# Finding the pressure that gives Hg3Te2Se (I-4m2) a target maximum zone-centre phonon frequency without LO shift

The task is to find the pressure at which Hg3Te2Se (I-4m2) has a maximum zone-centre phonon frequency without LO shift of 160.4 cm⁻¹, within 2.0 cm⁻¹. Calculations with PBEsol in CP2K 2026.2 provide the answer. For this task, you pick your runs from 0, 2, 4 and 6 GPa and from nothing else.

You start at 0 GPa and obtain 149.1 cm⁻¹. The first value is too low, and the setting behind it already lies at the edge of the range. The remaining candidates all lie on one side, and 4 GPa comes next. It yields 174.1 cm⁻¹. A straight line through the two latest points meets the target at roughly 1.8 GPa. At 2 GPa, the nearest setting, the result is 161.4 cm⁻¹. This lies within the tolerance, so the search stops.

For reference, the table below repeats each run from this section in the order in which it was performed.

```
pressure (GPa)  max. phonon at Γ, no LO shift (cm⁻¹)
0                                              149.1
4                                              174.1
2                                              161.4
```